## Searching crystals that contain tin for a given band gap

Which of 10 crystals that contain tin has a band gap of 2.42 eV, within 0.10 eV? The band gap was calculated for one candidate at a time with HSE06 in PySCF. The crystal structures used here had previously been relaxed with r2SCAN. The table below lists the mean atomic mass of each candidate, which is already known.

| candidate | structure | mean atomic mass (u) |
|---|---|---|
| HfSnO4 | P-4m2 | 60.2 |
| Pd3Sn | Cu3Au type | 109.5 |
| Ge2Sn2TeSe3 | P4/mmm | 93.4 |
| CdSnP2 | I-42d | 73.3 |
| CaSnO3 | cubic perovskite | 41.4 |
| SnO2 | rutile | 50.2 |
| Sn3PbSe4 | Pm-3m | 109.9 |
| Ag2SnPbO4 | P-6m2 | 75.7 |
| Si2Sn | I-4m2 | 58.3 |
| SnS2 | I-42d | 60.9 |

Within crystals that contain tin, the mean atomic mass and the band gap have mostly moved in opposite directions in earlier results, those with a higher mean atomic mass having a smaller band gap. The next candidate is chosen accordingly.

For Sn3PbSe4, the first candidate, the calculated band gap is 0.00 eV. To raise the result, a candidate with a lower mean atomic mass is needed. CdSnP2, at 73.3 u, gives 1.08 eV. The value lies below the target. SnO2, whose mean atomic mass is lower at 50.2 u, is therefore calculated next and gives 2.42 eV. Since the value is within the tolerance, this crystal is identified as the one sought, and no further candidates need to be examined.